We search 12 crystals that contain silicon for a density of 8.763 g/cm³, within 0.300 g/cm³, calculating one candidate after another with LDA in the unnamed plane-wave code. We already have the mean atomic mass of each candidate, shown below.

```
candidate	structure	mean atomic mass (u)
Si2GeC	P3m1	35
Co3PtSi4	R3	61
Li8SiO6	P6_3cm	12
Si9Ge3N16	P1	25
SiCO4	P-6m2	17
Pd2SiGe	Cm	78
Si3Ge4Sn	P3m1	62
MgSiO3	R-3	20
CoNiPt2Si2	R-3m	94
Ni2PtSi3	P-4m2	66
SnSiO4	Cmmm	35
TaVSi2As2	P4mm	73
```

In earlier results for crystals that contain silicon, the density was mostly higher where the mean atomic mass was higher. This tells us which candidate to try next.

The first candidate is SnSiO4, and its density comes out as 6.027 g/cm³. Too low. We move to a higher mean atomic mass and take Co3PtSi4, with 61 u, which gives 8.964 g/cm³. That is close enough to 8.763 g/cm³. This crystal is the answer, and the search took two runs.